One candidate at a time, PBE calculations in GPAW give the density of states near the Fermi level of 11 films that contain titanium until one reaches 1.08 states/eV per atom, within 0.05 states/eV per atom.

Candidates and their mean nearest-neighbour distance, from earlier calculations:

| candidate | crystal structure | film | mean nearest-neighbour distance (Å) |
|---|---|---|---|
| Ti2Nb4C3(10-10) | – | 8 Å, Ti at the surface | 2.1341 |
| TiAl(110) | P4/mmm | 8.0 Å | 2.7870 |
| Ti2Pd(110) | I4/mmm | 8.8 Å | 2.6919 |
| Hf2TiN3(001) | I4/mmm | 20.2 Å | 2.1788 |
| TiVSi4(110) | F222 | 6.1 Å | 2.4604 |
| Ti4GaSi2Ge(010) | – | 10 Å, Ge at the surface | 2.5335 |
| TiC(0001) | P6_3/mmc | 17.2 Å | 2.0825 |
| TiVO4(100) | I-4m2 | 5.7 Å | 1.8526 |
| TiMo(100) | Cmmm | 6.3 Å | 2.5883 |
| ZrTiSi2(100) | Pmn2_1 | 7.5 Å | 2.5081 |
| TiVGe4(110) | F222 | 4.3 Å | 2.5915 |

In earlier results on films that contain titanium, mean nearest-neighbour distances and densities of states near the Fermi level mostly rise together: a larger mean nearest-neighbour distance, a higher density of states near the Fermi level. That guides the choice.

Starting with TiVSi4(110) gives 0.86 states/eV per atom. Too low. A crystal with a larger mean nearest-neighbour distance comes next: TiVGe4(110), at 2.5915 Å. It gives 0.52 states/eV per atom. Against the tendency, TiVGe4(110) landed further from the target. Clearly mean nearest-neighbour distance alone does not decide. To bring the value up, the next candidate has a larger mean nearest-neighbour distance: TiAl(110) (2.7870 Å). It returns 1.11 states/eV per atom. That matches 1.08 states/eV per atom within the tolerance, so this is the crystal.